### Search over pressure for the wanted minimum direct gap of ZnSe (zinc blende)

For ZnSe (zinc blende), we are looking for the pressure that gives a minimum direct gap of 2.190 eV within 0.005 eV. Each run is a G0W0@PBE calculation in ABINIT 10.8.3. Before these calculations, we relaxed all structures with PBEsol. Runs are only possible at 0, 0.5, 1 and 1.5 GPa.

First up is the run at 1.5 GPa, which gives 2.228 eV. A value that is too high from the very end of the range narrows things down to one side. Our next run therefore used 1 GPa, and it returned 2.193 eV. With that inside the tolerance, we can stop. The search used two runs altogether.